Problem: which of the 12 crystals that contain magnesium has a transverse speed of sound of 1.89 km/s, to within 0.05 km/s? The transverse speed of sound is calculated with PET-MAD-S 1.6 in UPET 0.3.1, one candidate at a time.

The mean atomic mass, already known for each candidate, is listed below.

\begin{tabular}{lrr}
\hline
candidate & structure & mean atomic mass (u) \\
\hline
Mg5Te4S & I4/mmm & 66.40 \\
MgSnCS & R3m & 46.77 \\
MgAuSb & half-Heusler & 114.35 \\
BaMgBr2F2 & Cm & 59.91 \\
MgSc4ZnSe8 & F-43m & 64.38 \\
MgZn3Se4 & P-43m & 67.04 \\
Mg2BeCd4Se7 & R3m & 75.72 \\
La4MgZn3 & Im-3m & 97.01 \\
Mg10TeSe8S & Cm & 51.72 \\
MgHgTeSe & P3m1 & 107.87 \\
MgCu2PbTe4 & I-4 & 108.62 \\
CaMgNF & I-4m2 & 24.35 \\
\hline
\end{tabular}

Among crystals that contain magnesium, a higher mean atomic mass has mostly gone with a lower transverse speed of sound in earlier results, and we use this to choose.

The calculation for MgHgTeSe, taken first, gives 1.43 km/s. The result is too low, so a crystal with a lower mean atomic mass comes next: La4MgZn3, with a mean atomic mass of 97.01 u. It gives 1.55 km/s. From the last two results, a straight line places the target at about 66.24 u in mean atomic mass. We take Mg5Te4S (66.40 u) and obtain 2.62 km/s. Since the value exceeds the target, we choose a higher mean atomic mass: Mg2BeCd4Se7 (75.72 u), which gives 1.91 km/s. This is the crystal we were looking for, so the search ends here.